The workflow varies the biaxial strain in the (0001) plane for Ni4Si3Ge (R3). It stops when the calculated strain normal to the plane is within 0.1 % of -0.8 %. All runs use PET-OMat-S in UPET. Calculations are restricted to the settings -1, -0.5, +0.5 and +1 %.

The first run is at +1 %. It gives -1.4 %.

The current value is too low. It is known that a crystal that is stretched in a plane usually gets thinner across it. The search therefore moves to -0.5 %, which gives 0.6 %.

The last two results define a straight line. This line meets the target at about +0.55 %. The next run uses the nearest setting, +0.5 %, and gives -0.8 %.

The run at +0.5 % gives -0.8 %. This meets the target of -0.8 %. The search took three runs.